Screening of crystals that contain lithium for a target band gap

The aim of this search is to identify, among 15 crystals that contain lithium, one whose band gap equals 1.669 eV to within 0.200 eV. Each candidate was calculated individually with CP2K at the PBE+D3 level. Structural relaxation had been carried out with PBEsol before the present calculations.

The mean atomic mass of each candidate is already known and is listed below.

| candidate | structure | mean atomic mass (u) |
|---|---|---|
| LiAgF4 | P2_1/c | 32 |
| LiAlO2 | P4_12_12 | 16 |
| Li2S | Pn-3m | 15 |
| CaLi4N2 | I4_1/amd | 14 |
| CsLiPb2Br6 | P4/mmm | 103 |
| RbLiS2 | P3m1 | 39 |
| BaSrLi2F6 | P4/mmm | 35 |
| LiGa3Tl3Bi | P4mm | 130 |
| LiZn | CsCl type | 36 |
| BaSrLi2H6 | P4/mmm | 24 |
| LiAg | CsCl type | 57 |
| Li2GeO3 | Cmc2_1 | 22 |
| LiAg3I4 | P-43m | 105 |
| KLiS2 | P3m1 | 28 |
| LiSb2 | Cmcm | 83 |

Earlier results for crystals that contain lithium show that those with a higher mean atomic mass mostly have a smaller band gap, and this trend was used to guide the choice of candidates.

Starting with LiSb2, the calculated band gap is 0.000 eV.

Being below the target, this result points to a lower mean atomic mass. RbLiS2, with 39 u, was therefore calculated next and gives 1.393 eV.

The result is under the target, so we moved to LiAgF4, a crystal with a lower mean atomic mass (32 u). Its value is 1.647 eV.

This crystal is therefore the one sought, and the search ends here.